Calculations with r2SCAN in GPAW 26.7.0 are used to find the pressure at which Ge2Pb5C3 (P3m1) has a lattice parameter c of 19.40 Å, within 0.02 Å. The workflow accepts 0, 0.5, 1 and 1.5 GPa as settings and no others.

At 0.5 GPa, the first run yields 19.24 Å.

0 GPa is chosen next because the value is too low and pressure usually shortens the lattice parameters. The calculation returns 19.40 Å. The result matches the target 19.40 Å within the tolerance, so no further runs are needed.